The task for CsF (rock salt) is to find the pressure that brings its minimum direct gap to 5.64 eV, within 0.01 eV, using WC calculations in FLEUR MaX-R8.1. The geometries used here come from an earlier relaxation with r2SCAN. Runs can be done at 0, 1, 2, 3 and 4 GPa only.

At 0 GPa, the first calculation returns 5.74 eV. With the starting run at the edge of the range and its value too high, all remaining candidates lie on one side. Result for 2 GPa: 5.64 eV. This meets the tolerance. Search finished.